Task: among 12 crystals that contain bismuth, find one with a minimum direct gap of 0.468 eV ± 0.060 eV. Candidates are calculated one by one with PBE+D3(BJ) in Quantum ESPRESSO 7.5.

Values of formation energy for the candidates are known from earlier calculations and are given in the following table.

| candidate | structure | formation energy (eV/atom) |
|---|---|---|
| Bi2Sb2TeSe3S2 | Pm | −0.319 |
| Bi2Sb2Te5Se | Pm | −0.195 |
| Bi4Se5S | Pm | −0.406 |
| BiSb3Te2Se4 | Pm | −0.219 |
| Bi2Sb2Te3S3 | R3m | −0.311 |
| LiBiNF | R3m | −1.017 |
| CaBiS2F | P4/nmm | −1.889 |
| Bi2SeO2 | R-3m | −0.767 |
| InBiSe3 | P2_1/m | −0.443 |
| Ba3BiP | P-6m2 | −0.737 |
| BiAsTeSe2 | R3m | −0.159 |
| BiBr3 | C2/m | −0.982 |

For crystals that contain bismuth, a higher formation energy has mostly been found together with a smaller minimum direct gap in earlier results. The next candidate was selected on this basis.

The first candidate is Bi4Se5S. Its minimum direct gap comes out as 0.307 eV. The value falls short of the target. A lower formation energy is chosen, that of InBiSe3 (−0.443 eV/atom), giving 0.465 eV. This crystal is the one sought, and the search ends here.